## Target density for InAu2Pd (P4/mmm): search over biaxial strain in the (001) plane

This search targets a density of 14.581 g/cm³, within 0.020 g/cm³, for InAu2Pd (P4/mmm), varying the biaxial strain in the (001) plane. All runs use PET-MAD-S 1.6 in UPET. Calculations are available only at the following settings: -3, -2, -1 and 0 %.

The search starts at -2 %, with a result of 14.795 g/cm³. It is known that stretching a crystal usually lowers its density. As the value was too high, the search moved to -1 %, and the result was 14.682 g/cm³.

A straight line through the last two runs reaches the target at about -0.1 %. The nearest available setting is 0 %, which gives 14.577 g/cm³. This lies within the tolerance of the target value, and the search ends here.